### A crystal with the wanted transverse speed of sound among crystals of three elements

This report tracks a search among 12 crystals of three elements for a transverse speed of sound of 1.8 km/s within 0.1 km/s, using PET-MAD-S 1.6 in UPET, one candidate per run.

The mean atomic mass of each candidate is already known:

```
candidate  structure  mean atomic mass (u)
Ga6As5N         P31m                    67
AlW2Mo          Imm2                   123
Mg4V2O9        P-3c1                    23
Tl2BrCl         R-3m                   131
ZrPdSi2       Pmc2_1                    63
MoTeS          F-43m                    85
Cu4AuSn        F-43m                    95
YInN2         P4/nmm                    58
Cu3AgBr4       P-43m                    77
Al2CuAu       P2_1/m                    79
Pb4TeSe3         R3m                   149
GeSn2N4       P2_1/m                    52
```

Earlier results show that for crystals of three elements the mean atomic mass and the transverse speed of sound mostly move in opposite directions: a higher mean atomic mass, a lower transverse speed of sound. The choice follows this rule.

1. The first candidate is Tl2BrCl, with a transverse speed of sound of 0.9 km/s.
2. This is too low, so next is a crystal with a lower mean atomic mass: Cu4AuSn, with 95 u. It gives 1.8 km/s.

That matches the target of 1.8 km/s, so this crystal is the one sought. The search ends after two runs.